Matching the volume per atom of Mg2TiSiO6 (R3) to a target by changing the biaxial strain in the (10-10) plane

The aim is to find the biaxial strain in the (10-10) plane at which Mg2TiSiO6 (R3) has a volume per atom of 9.86 Å³, to within 0.02 Å³. Calculations use PBE in VASP. Only the settings -1.6, -0.8, 0, +0.8 and +1.6 % can be used.

We start at 0 %. The result is 9.74 Å³.
So far the value is too low. We know that stretching a crystal usually gives it more volume. The search therefore moves to +0.8 % and obtains 9.85 Å³.
That is close enough to 9.86 Å³. No further runs are needed.